I sought the pressure at which the mean nearest-neighbour distance of MoSi2 (I4/mmm) comes to 2.5776 Å with a tolerance of 0.0010 Å, running r2SCAN calculations in GPAW 26.7.0 at several settings. Calculations are available only at the following settings: 0, 4, 8 and 12 GPa.

The run at 12 GPa, with which I began, gives 2.5593 Å.
The search has so far produced a value that is too low. As pressure usually brings the atoms closer together, the setting to try next is 4 GPa. Its result is 2.5780 Å.
With this result inside the tolerance, no further runs are needed. The search took two runs.